# Screening crystals of space group I4/mmm for a chosen Young's modulus

I look among 8 crystals of space group I4/mmm for one with a Young's modulus of 262.9 GPa, to within 8.0 GPa. Each candidate is calculated in turn with WC in SIESTA.

From earlier calculations I already have the volume per atom of each candidate:

| candidate | volume per atom (Å³) |
|---|---|
| BaCu2Se2 | 21.16 |
| MoSi2 | 13.45 |
| BaAu2Se2 | 24.05 |
| BaAg2Se2 | 24.37 |
| Y2GaN3 | 13.24 |
| Mg3Sn2As2O2 | 18.02 |
| BaLi2Se2 | 22.73 |
| Zr2N2O | 17.69 |

My choice follows earlier results for crystals of space group I4/mmm, in which a larger volume per atom mostly came with a lower Young's modulus. I begin with BaAg2Se2 and get 61.6 GPa. The result is too low. Next is Zr2N2O, with a volume per atom of 17.69 Å³, which is smaller. It gives 100.9 GPa. Below target, so I go to Y2GaN3, with a smaller volume per atom of 13.24 Å³, and get 261.7 GPa. This is the crystal I was looking for, and the search ends after three runs.